# Target band gap: a search through crystals of space group I-4m2

Calculations with LDA in ABINIT 10.8.3 were run on 8 crystals of space group I-4m2, one at a time, to find one whose band gap reached 0.5 eV within 0.1 eV.

Earlier calculations had given the formation energy for every candidate. These values are listed below.

```
candidate   formation energy (eV/atom)
AlIn2AsP2                        -0.32
Al3As2N                          -0.60
In3AsP2                          -0.20
In3As2N                          -0.04
Al2BAsP2                         -0.25
Al2InP2N                         -0.57
TaAlSiGeO8                       -2.87
TaAlSi2O8                        -3.18
```

Guide for the choice: in earlier results for crystals of space group I-4m2, those with a higher formation energy mostly had a smaller band gap.

First candidate: In3As2N. Its band gap came out as 0.0 eV.

Since the value was too low, the next candidate needed a lower formation energy. AlIn2AsP2, at -0.32 eV/atom, was run and gave 0.9 eV.

From a straight line through the last two points, the target lay at a formation energy of about -0.20 eV/atom. In3AsP2, at -0.20 eV/atom, was the closest match left, and it gave 0.2 eV.

Below target, so the search went to Al2BAsP2, whose formation energy of -0.25 eV/atom is lower. Result: 0.5 eV.

The search ended with Al2BAsP2, whose result of 0.5 eV met the target. Total: four runs.